The task is to find which of 11 crystals of three elements has a band gap of 1.221 eV, give or take 0.200 eV. Each candidate is calculated in turn with mBJ, using VASP. These calculations start from structures that had already been relaxed, using PBE rather than the method applied here.

We already know the mean atomic mass of all candidates. The table lists it.

| candidate | mean atomic mass (u) |
|---|---|
| GaInO3 (C2/m) | 46.51 |
| ZrHfO4 (Cmmm) | 55.62 |
| Ga3SbAs2 (P3m1) | 80.13 |
| CdSnO3 (Cm) | 55.82 |
| In3Sb2As (Imm2) | 110.48 |
| ScBiO3 (R3c) | 60.39 |
| HfSn3O8 (Pm) | 55.22 |
| ZrHfSe4 (P2_1/m) | 97.60 |
| ScAlN2 (C2/m) | 24.99 |
| Ga3In2N5 (R3m) | 50.88 |
| YAlO3 (R-3c) | 32.78 |

Among crystals of three elements, a higher mean atomic mass has mostly gone together with a smaller band gap in earlier results, and the search makes use of this. The first candidate is In3Sb2As, whose band gap comes out at 0.000 eV. The result is below the target. Turning to a crystal with a lower mean atomic mass, we pick ZrHfSe4 (97.60 u) and get 1.173 eV. This result is within the tolerance, and so this crystal is the answer to the search.